The question is at which biaxial strain in the (110) plane the maximum zone-centre phonon frequency without LO shift of C (diamond) reaches 1286.2 cm⁻¹, within 1.0 cm⁻¹. Calculations with PBE in Quantum ESPRESSO answer it. The available runs are limited to 0, +1, +2 and +3 %.

The search starts at 0 %. This gives 1294.1 cm⁻¹. Too high a result at the end of the range leaves only one direction open. The first run gave such a result. The next run therefore uses +2 %. It yields 1279.2 cm⁻¹. A linear estimate from the last two runs puts the target near +1.1 %. The closest available setting is +1 %, which gives 1286.5 cm⁻¹. This is within the tolerance. The search ends here.